Search among crystals that contain zirconium for a target density of states near the Fermi level

Goal: find among 11 crystals that contain zirconium a crystal whose density of states near the Fermi level is 0.549 states/eV per atom, within 0.030 states/eV per atom. Each candidate was calculated separately with rev-vdW-DF2 in Quantum ESPRESSO. All calculations started from structures that had been relaxed with PBEsol.

The table below gives the known mean atomic mass of each candidate.

```
candidate         mean atomic mass (u)
ZrSiGe2 (P3m1)                    66.1
ZrAg (CsCl type)                  99.5
ZrHfMoSi6 (P2)                    59.4
ZrAg (P4/nmm)                     99.5
ZrN (rock salt)                   52.6
Zr2TiNbN4 (Pmmm)                  47.4
Zr2CN (R-3m)                      52.1
ZrNbV2Si4 (Pmm2)                  49.8
ZrAg (R-3m)                       99.5
Zr2HfWC4 (Cm)                     74.1
ZrTiMoSi6 (P2)                    44.8
```

Among crystals that contain zirconium, a higher mean atomic mass had mostly gone with a higher density of states near the Fermi level in earlier results, and we chose candidates accordingly.

We started with Zr2CN, which gave 0.254 states/eV per atom.

This was too low, so a crystal with a higher mean atomic mass came next: Zr2HfWC4, whose mean atomic mass is 74.1 u. It gave 0.298 states/eV per atom.

Since the result was too low, we chose ZrAg (P4/nmm), with a higher mean atomic mass (99.5 u). Its result was 0.560 states/eV per atom.

The result was within the tolerance, and the search ended with this crystal.